# Setting the longitudinal speed of sound of GaAlN2 (P3m1) by variation of biaxial strain in the (11-20) plane

Calculations (PBEsol, Quantum ESPRESSO) are used to find at which biaxial strain in the (11-20) plane the longitudinal speed of sound of GaAlN2 (P3m1) equals 8.463 km/s, to within 0.010 km/s. Calculations can be carried out at -1, 0, +1 and +2 % and at no other settings.

At 0 %, 8.545 km/s is obtained.

Result too high. A second setting, +2 %, is tested to fix the direction. It gives 8.361 km/s.

By a straight line through the two latest results, the target lies at about +0.9 %. The run at +1 %, nearest to it, gives 8.460 km/s.

The value is within the tolerance, and the search was stopped here, after three runs.